Among 11 crystals that contain gadolinium, a crystal with a density of 7.623 g/cm³, within 0.300 g/cm³, is sought. Candidates are calculated one after the other with PET-OMat-S in UPET 0.3.1. The mean atomic mass of each candidate is already known and is listed below.

```
candidate	mean atomic mass (u)
GdYAl4 (F-43m)	59.0
GdFePt (Imma)	136.1
KGdIr2S6 (P4/mmm)	77.3
GdN (NiAs type)	85.6
GdCd (CsCl type)	134.8
GdGa8Ru4 (I4/mmm)	86.1
GdNi2B2C (I4/mmm)	51.4
GdAg (CsCl type)	132.6
GdScIr4 (F-43m)	161.8
Gd2Sn2O7 (Fd-3m)	60.4
GdHgPb (P6_3/mmc)	188.3
```

For crystals that contain gadolinium, it is known from earlier results that a higher mean atomic mass mostly goes with a higher density. Candidates are chosen with this in mind.

A first calculation was made for GdCd, giving 8.233 g/cm³. The last result lies above the target, which points to a crystal with a lower mean atomic mass. GdAg, at 132.6 u, produces 8.789 g/cm³. The result for GdAg moved away from the target, against the rule of thumb, so the mean atomic mass is evidently not all that counts. The search was continued. Since the result was too high, GdGa8Ru4 was chosen next for its lower mean atomic mass of 86.1 u. A value of 8.789 g/cm³ was obtained. Since the result was too high, Gd2Sn2O7 was chosen next for its lower mean atomic mass of 60.4 u. A value of 7.443 g/cm³ was obtained. With this result, the crystal sought is identified, and the search is stopped.